Search among films that contain silicon for a target ionisation energy

Which of 11 films that contain silicon has an ionisation energy of 3.6 eV, within 0.1 eV? To answer this, I calculated the ionisation energy of one candidate after another with WC in SIESTA. All calculations used structures that had previously been relaxed with PBE.

Earlier calculations provide the band gap for each candidate, as listed in the following table.

```json
[
  {"candidate": "Si2Ge2SnC(100)", "crystal structure": "Imm2", "film": "3.8 Å", "band gap (eV)": 0.81},
  {"candidate": "SiGe5(010)", "crystal structure": "Imm2", "film": "6.1 Å, H-capped", "band gap (eV)": 1.30},
  {"candidate": "Y2Si2SeO6(110)", "crystal structure": "–", "film": "11 Å, Se at the surface", "band gap (eV)": 3.89},
  {"candidate": "Si2Sn(010)", "crystal structure": "Imm2", "film": "6.2 Å, H-capped", "band gap (eV)": 1.05},
  {"candidate": "SiC(10-10)", "crystal structure": "P6_3mc", "film": "8.1 Å, H-capped", "band gap (eV)": 2.68},
  {"candidate": "SiGe3Sn2(11-20)", "crystal structure": "P3m1", "film": "4.2 Å, H-capped", "band gap (eV)": 1.73},
  {"candidate": "SiGeO4(010)", "crystal structure": "Pc", "film": "14.3 Å", "band gap (eV)": 2.89},
  {"candidate": "HfSiC2(11-20)", "crystal structure": "R3m", "film": "6.6 Å", "band gap (eV)": 0.76},
  {"candidate": "Si5Ge(11-20)", "crystal structure": "P3m1", "film": "7.8 Å, H-capped", "band gap (eV)": 1.16},
  {"candidate": "SiSe2(110)", "crystal structure": "I-42d", "film": "10.6 Å", "band gap (eV)": 1.97},
  {"candidate": "LaSi(010)", "crystal structure": "Pnma", "film": "4.0 Å", "band gap (eV)": 0.22}
]
```

Earlier results for films that contain silicon show that those with a larger band gap mostly have a higher ionisation energy. I used this to guide the choice of the next candidate.

For the first candidate, SiGe5(010), the calculation gives 4.7 eV. Since the result exceeds the target, the next candidate has a smaller band gap. I took LaSi(010) (0.22 eV) and obtained 2.2 eV. Linearly, the last two results suggest a band gap of roughly 0.82 eV. The nearest remaining candidate, Si2Ge2SnC(100) (0.81 eV), gives 4.9 eV. From a linear estimate based on the last two results, the target corresponds to a band gap near 0.53 eV. The closest remaining candidate is HfSiC2(11-20), with 0.76 eV. Its result is 3.6 eV. The search therefore ends here, with this crystal as the one sought.